Share of Sn replaced by Ge required for a target lattice parameter a in AuPtSn8 (C222)

The aim is to find the share of Sn replaced by Ge at which the lattice parameter a of AuPtSn8 (C222) reaches 5.933 Å, within 0.030 Å. This is determined from PBEsol calculations in VASP. Only the following settings can be computed: 0, 25, 62.5, 87.5 and 100 %.

The initial run is at 62.5 %. It gives 6.167 Å. The value is too high. A single run gives no direction, so a second run follows at 100 %, giving 5.917 Å. This meets the target within the tolerance. The search ends after two runs.